The task is to find, among 13 crystals of space group P-4m2, one with a density of 4.266 g/cm³, within 0.100 g/cm³. Candidates are calculated one after another with PBE in VASP. For all candidates, the mean atomic mass is known in advance:

| candidate | mean atomic mass (u) |
|---|---|
| Ga3AlAs4 | 67 |
| GaBAs2 | 58 |
| AgRuS2 | 68 |
| GaIn5As6 | 91 |
| LiGe2P3 | 41 |
| BeCd3S4 | 59 |
| Ga2SbP | 73 |
| Ge2TeO3 | 53 |
| CdGeAs2 | 84 |
| Al2BiN | 69 |
| CaLi2O2 | 17 |
| Si3C | 24 |
| AlBAs2 | 47 |

For crystals of space group P-4m2, earlier results suggest that the density is mostly higher where the mean atomic mass is higher. We use this as a guide.

1. We start with Ge2TeO3, which gives 5.451 g/cm³.
2. The result lies above the target, so we pick Si3C, whose mean atomic mass of 24 u is lower. Its result is 2.684 g/cm³.
3. A linear estimate from the last two results places the target near a mean atomic mass of 41 u. The nearest remaining candidate is LiGe2P3 (41 u), which yields 4.099 g/cm³.
4. From a straight line through the two most recent results, the target corresponds to a mean atomic mass of about 43 u. The closest remaining crystal is AlBAs2 (47 u), with a result of 4.206 g/cm³.

This matches the target of 4.266 g/cm³ within the tolerance, so this crystal is the one we were looking for, found after four runs.